**Adjusting share of Si replaced by Ge to reach a target volume per atom for AlCo2Si2 (P-3m1)**

The aim here is to find the share of Si replaced by Ge for which AlCo2Si2 (P-3m1) has a volume per atom of 12.016 Å³, to within 0.060 Å³. Calculations were carried out with VASP at the r2SCAN level. Runs are available at 0, 25, 50, 75 and 100 % and at no other settings.

We began at 25 %, which yields 12.300 Å³. As the result lies above the target and one point alone does not show which way to proceed, we tried 0 % next, obtaining 12.024 Å³. With 12.024 Å³ at 0 %, the target of 12.016 Å³ is reached. The search took two runs.